For GaIn5Sb6 (P3m1), the pressure is varied until the mean nearest-neighbour distance is 2.7249 Å within 0.0060 Å. All runs use r2SCAN in VASP. The available settings are limited to 0, 2, 4, 6 and 8 GPa.

Starting at 2 GPa gives 2.7564 Å.
The current value is too high. It is known that pressure usually brings the atoms closer together. The next setting is therefore 6 GPa, giving 2.6985 Å.
A straight line through the last two runs reaches the target at about 4.2 GPa. The nearest available setting, 4 GPa, gives 2.7256 Å.
That is close enough to the target, so the search stops here.